# Looking through crystals that contain oxygen for a given effective electron mass

Among 14 crystals that contain oxygen, which one has an effective electron mass of 0.44 mₑ to within 0.02 mₑ? We calculate the effective electron mass with PBE in GPAW, taking one candidate at a time.

The table below lists the minimum direct gap of each candidate, as known from earlier calculations.

```
candidate    structure  minimum direct gap (eV)
Zr3SiGe2O12         P2                    4.534
ZrTiGe2O6         I4mm                    2.816
HfTi2Pb3O9       P-3m1                    2.287
TlCu7O4           P2/m                    0.778
SrTiO3            P4mm                    2.397
ZnGeO3            C2/c                    2.195
Sr2HfTiO6        Fm-3m                    2.507
ZnO           wurtzite                    0.735
TaTlO4          Cmc2_1                    1.064
SrSn2PbO6        I-42m                    1.743
Si2SnCO8            C2                    2.961
Cu3AgSO            R3m                    1.056
Na3AsH6O7           R3                    4.055
Hf2SiGeO8         Cmmm                    1.535
```

To guide the choice, we rely on earlier results for crystals that contain oxygen: in these, a larger minimum direct gap is mostly found together with a larger effective electron mass. The first candidate is HfTi2Pb3O9. Its effective electron mass is 0.70 mₑ. The result lies above the target, and we therefore turn to a crystal with a smaller minimum direct gap: TlCu7O4, whose minimum direct gap is 0.778 eV. It gives 0.20 mₑ. From a straight line through the two latest results, the target should be near a minimum direct gap of 1.502 eV. The nearest candidate left is Hf2SiGeO8, at 1.535 eV, with a result of 0.39 mₑ. If the value changed linearly with the minimum direct gap, the target would lie at about 1.734 eV. Of the candidates still open, SrSn2PbO6 (1.743 eV) is the closest, and it gives 0.44 mₑ. This is close enough to the target of 0.44 mₑ, so this is the crystal we set out to find.